Calculations with r2SCAN, performed in VASP, are used to locate the share of S replaced by Te at which W2MoSe3S3 (single layer) has a lattice parameter b of 17.789 Å, within 0.050 Å. Within this study, a crystal can be computed at 0, 33.3, 66.7 and 100 % only.

At 66.7 %, the starting point, the calculation returns 17.396 Å. Too low, then, though one run cannot tell which way to adjust. A second run at 33.3 % produces 17.121 Å. The last step went the wrong way, so the next run is at 100 %, on the other side. It gives 17.809 Å. This satisfies the requirement. The setting 100 % gives 17.809 Å, close enough to 17.789 Å, after three runs.